The formation energy of crystals that contain magnesium and selection of a candidate with the target value

Which of 13 crystals that contain magnesium has a formation energy of -1.33 eV/atom, within 0.09 eV/atom, was determined by calculating the formation energy of the candidates one by one with MACE-MPA-0 in MACE 0.3.16. Earlier calculations provide the mean nearest-neighbour distance for every candidate. These values are given below.

```
candidate    structure  mean nearest-neighbour distance (Å)
MgAl2N2           R-3m                                2.014
MgCoGe2N4           Cm                                1.878
Mg2SiSnO6           Cc                                1.840
MgZn2O3           P3m1                                1.997
Na2Mg2SbP           Cm                                2.705
Mg4SiPbO8        F-43m                                1.913
Mg5Te4S            R3m                                2.707
Mg3SeS2          I-4m2                                2.504
MgPb2TeO6        Fm-3m                                2.145
Mg9ZnCd2O12       C2/m                                2.135
RbMgScN2         P-4m2                                2.343
Mg2Zn2CdO5         R3m                                2.011
La2MgCdAg4      P4/mmm                                3.148
```

Among crystals that contain magnesium, a larger mean nearest-neighbour distance has been found in earlier results to go mostly with a higher formation energy, and the selection was guided accordingly. Initially, Mg9ZnCd2O12 was calculated, and its formation energy was found to be -2.40 eV/atom. The result lay below the target. Accordingly, a candidate with a larger mean nearest-neighbour distance was selected, namely Na2Mg2SbP (2.705 Å), which gave -0.39 eV/atom. According to a linear estimate, the target corresponded to a mean nearest-neighbour distance of about 2.438 Å. The next candidate was Mg3SeS2 (2.504 Å), which gave -1.36 eV/atom. Since this result lies within the tolerance, the search was concluded with this crystal.